Among 10 films that contain phosphorus, we seek one whose electron affinity is 3.851 eV, to within 0.050 eV. Runs in VASP 6.6.1 with revTPSS give the electron affinity candidate by candidate. All structures were relaxed with r2SCAN before these calculations. Earlier calculations give the band gap of each candidate:

```
candidate         crystal structure                    film  band gap (eV)
Al7As5P2(110)                     –  14 Å, P at the surface           0.87
Al3In2P5(11-20)                 R3m                   4.0 Å           2.20
Al2GaAs2P(010)                 Imm2                  17.8 Å           1.02
BPS4(100)                       I-4                  13.2 Å           2.32
AlSiP3(001)                    Pnma                   9.1 Å           0.38
AlInSbP(11-20)                  R3m                   6.4 Å           0.45
In3AsP2(010)                   Imm2                  18.9 Å           0.77
In3As2P(100)                  I-4m2                   8.5 Å           1.06
Al5SbAs3P(11-20)                R3m                   6.1 Å           0.19
Al4SbAsP2(11-20)                R3m                   4.1 Å           2.07
```

Among films that contain phosphorus, earlier results show that a larger band gap mostly goes with a smaller electron affinity. This guides the choice.

The first candidate is AlSiP3(001), with an electron affinity of 4.846 eV.

Since the value is too high, we choose Al4SbAsP2(11-20), whose band gap is larger at 2.07 eV. Its result is 3.648 eV.

Since the value is too low, we choose In3As2P(100), whose band gap is smaller at 1.06 eV. Its result is 3.932 eV.

The search ends without a match. The results so far and the search rule place the wanted crystal at a band gap between 1.06 eV and 2.07 eV, but no untried candidate falls in that range. The closest result is that of In3As2P(100), at 3.932 eV.